I search for the biaxial strain in the (0001) plane at which the volume per atom of WMoTe3Se (P3m1) comes to 23.8 Å³, accepting a deviation of 0.1 Å³. Each run is a rev-vdW-DF2 calculation in Quantum ESPRESSO. Only the following settings can be computed: -1.2, 0, +1.2 and +2.4 %.

Starting at 0 %, I get 24.3 Å³.

So far the value is too high. From physics, stretching a crystal usually gives it more volume. I therefore continue with -1.2 %, and the result is 23.8 Å³.

This satisfies the tolerance, so no further run is needed.